For TiOs (CsCl type), the question is which share of Os replaced by Ru yields a maximum zone-centre vibration frequency of 304.1 cm⁻¹ within 1.0 cm⁻¹. Calculations with PBEsol, carried out in VASP, provide the answer. No settings other than 0, 33.3, 66.7 and 100 % were considered in the runs.

At 66.7 %, the initial run returns 293.0 cm⁻¹. Being below the target, this result calls for a second run to fix the direction. At 0 %, the value is 306.3 cm⁻¹.

Because the target falls between the results at 0 % and 66.7 %, the next choice is 33.3 %, lying in between, which returns 300.9 cm⁻¹. It is not possible to reach 304.1 cm⁻¹ within the tolerance with the available settings. The two neighbouring settings 0 % and 33.3 % give results on either side of it, the closer being 0 % at 306.3 cm⁻¹. Taking a straight line between them, the target would correspond to about 14 %.